## The Poisson's ratio of Si (diamond) as a function of share of Si replaced by Ge: locating the target

The question for Si (diamond) is at which share of Si replaced by Ge its Poisson's ratio reaches 0.197, within 0.003. We are answering it with Tersoff calculations in LAMMPS. The available settings are 0, 12.5, 62.5, 87.5 and 100 %, and nothing in between can be run.

The first run, at 87.5 %, gives 0.204.

That is too high, and one run doesn't tell us which way to go, so we tried 100 % next. It gives 0.196. This meets the target of 0.197 within the tolerance, and the search is finished.